Picking one of the crystals of three elements by its band gap

The task is to find, among 9 crystals of three elements, a crystal with a band gap of 6.057 eV give or take 0.300 eV. We work through the candidates one by one, using HSE06@PBE in GPAW. The crystal structures had been relaxed beforehand with PBEsol. The table below lists the mean atomic mass of each candidate, which is already known.

<table>
<tr><th>candidate</th><th>structure</th><th>mean atomic mass (u)</th></tr>
<tr><td>Pb3Te2Se</td><td>Immm</td><td>159.30</td></tr>
<tr><td>SrMg2Sb2</td><td>P-3m1</td><td>75.95</td></tr>
<tr><td>Ga2InN3</td><td>I-4m2</td><td>49.38</td></tr>
<tr><td>CaSO4</td><td>Cmcm</td><td>22.69</td></tr>
<tr><td>Zn2TeSe</td><td>Pmc2_1</td><td>84.33</td></tr>
<tr><td>YAgTe2</td><td>P-42_1m</td><td>112.99</td></tr>
<tr><td>In2CdSe4</td><td>Aem2</td><td>93.99</td></tr>
<tr><td>ZnPbS2</td><td>Cm</td><td>84.17</td></tr>
<tr><td>KNa3F4</td><td>Pm-3m</td><td>23.01</td></tr>
</table>

When choosing among crystals of three elements, it helps that a higher mean atomic mass has mostly gone with a smaller band gap in earlier results for such crystals. We let this guide the search. First up is In2CdSe4. Its band gap is 1.490 eV. The value lies below the target, so we turn to KNa3F4, whose mean atomic mass of 23.01 u is lower. It comes out at 7.795 eV. Drawing a straight line through the last two results, we expect the target near a mean atomic mass of 42.58 u. The closest remaining candidate is Ga2InN3, at 49.38 u, which gives 1.792 eV. So the search ends without a match. Going by the results so far and the rule that guided the search, the crystal we want should have a mean atomic mass between 23.01 u and 49.38 u, but none of the untried candidates falls in that range. The closest result was that of KNa3F4, at 7.795 eV.